For W4Se3S5 (P3m1), the biaxial strain in the (0001) plane is sought that gives a volume per atom of 17.49 Å³, with a tolerance of 0.06 Å³. All runs use GFN1-xTB in tblite 0.8.0. The protocol allows calculations at -3, -2, -1 and 0 % and at no intermediate or further settings.

The first run is made at -1 % and gives 17.37 Å³.

The current result is too low. It is known that stretching a crystal usually gives it more volume, so the search moves to 0 %, where the value is 17.67 Å³. The search ends without a match. Settings -1 % and 0 % are adjacent, and their results bracket the target of 17.49 Å³, yet both fall outside the tolerance. The closest is -1 %, giving 17.37 Å³. Linear interpolation between them places the target at about -0.6 %.